# Search among crystals of two elements for a target band gap

Which of 8 crystals of two elements has a band gap of 7.4 eV, within 0.1 eV? The band gap is calculated with MS-B86bl in VASP 6.6.1, one candidate at a time. The geometries were relaxed with r2SCAN+D3(BJ) prior to these calculations.

The mean atomic mass is already known for each candidate:

```
candidate	mean atomic mass (u)
Te2C (Cmce)	89.1
GaS (P6_3/mmc)	50.9
CO2 (Cmce)	14.7
Bi3Se4 (R-3m)	134.7
Ga2S3 (R-3m)	47.1
TaSe2 (R3m)	113.0
SiS (Cmc2_1)	30.1
Se2C (Cmce)	56.7
```

Within crystals of two elements, earlier data link a higher mean atomic mass with a smaller band gap in most cases. This guides the choice, and the rule is not applied beyond crystals of two elements.

Starting with TaSe2, the calculated band gap is 0.0 eV.

The next candidate, CO2, has a lower mean atomic mass of 14.7 u and gives 7.4 eV.

This matches the target of 7.4 eV within the tolerance, so the crystal is the one looked for.